## Matching a desired ionisation energy among films that contain mercury

This search aims to find which of 11 films that contain mercury reaches an ionisation energy of 5.395 eV, to within 0.100 eV. The calculations use PBEsol in VASP 6.6.1, one crystal after another.

The table below gathers the mean nearest-neighbour distance of each candidate, taken from earlier calculations.

```
candidate	crystal structure	film	mean nearest-neighbour distance (Å)
RbHgSe(001)	–	7 Å, Rb at the surface	2.94
CsHgSe(001)	–	7 Å, Cs at the surface	2.96
CdHg2Se3(11-20)	P3m1	8.7 Å	2.59
Cd2HgS3(11-20)	P3m1	8.3 Å	2.47
ZnHg4Te5(11-20)	R3m	6.8 Å	2.72
Mg2ZnHgSe4(010)	Cm	4.2 Å	2.45
ZnHgSeS(11-20)	P3m1	4.0 Å	2.35
HgS(110)	zinc blende	4.2 Å	2.46
MgHgTeSe(11-20)	P3m1	6.7 Å	2.61
MgZnHg3Te5(100)	Imm2	4.5 Å	2.69
CdHgTeS(11-20)	R3m	4.4 Å	2.54
```

Among films that contain mercury, the mean nearest-neighbour distance and the ionisation energy tend to move in opposite directions in earlier results, so a larger mean nearest-neighbour distance points to a lower ionisation energy. This helps decide where to look.

1. The first candidate is HgS(110), and its ionisation energy comes out at 5.533 eV.
2. Since the value is above the target, the search moves to a crystal with a larger mean nearest-neighbour distance, namely CdHgTeS(11-20) (2.54 Å), which gives 5.456 eV.

This result is close enough to the target of 5.395 eV, which makes this crystal the one sought.